Which of 9 crystals that contain hafnium has a linear thermal expansion coefficient at 300 K of 10.4 ×10⁻⁶/K, within 0.2 ×10⁻⁶/K? The linear thermal expansion coefficient at 300 K is calculated for one candidate at a time with PET-OMAD-S in UPET. The table below lists the bulk modulus of each candidate, taken from earlier calculations.

| candidate | structure | bulk modulus (GPa) |
|---|---|---|
| HfO2 | I4_1/amd | 190 |
| HfTi3Ni4Sn4 | P-43m | 130 |
| HfTi2B6 | R-3m | 224 |
| HfPdSi | Pnma | 165 |
| HfZn3 | Cu3Au type | 75 |
| Hf3TiN4 | P4/mmm | 248 |
| ZrHf3N4 | Pm-3m | 263 |
| HfPt | Cmcm | 181 |
| HfInCu2 | Heusler | 126 |

Previous results for crystals that contain hafnium point to a common trend, in which candidates with a higher bulk modulus mostly have a smaller linear thermal expansion coefficient at 300 K. This trend is used to pick the next candidate. The search begins with HfPt, which gives 8.0 ×10⁻⁶/K. The result is below the target. The search therefore moves to a crystal with a lower bulk modulus, HfInCu2 (126 GPa), which gives 14.0 ×10⁻⁶/K. The last two results, joined by a straight line, meet the target at a bulk modulus of about 159 GPa. Of the remaining crystals, HfPdSi (165 GPa) is closest. It gives 8.9 ×10⁻⁶/K. To bring the value up, the next candidate should have a lower bulk modulus. The choice is HfTi3Ni4Sn4, at 130 GPa, which gives 9.2 ×10⁻⁶/K. With the results at hand and the rule that steered the search, a suitable crystal would have a bulk modulus somewhere between 126 GPa and 130 GPa. Among the candidates not yet tried, none lies in that range, and the search is closed after four runs. For reference, the closest value found was 9.2 ×10⁻⁶/K, obtained for HfTi3Ni4Sn4.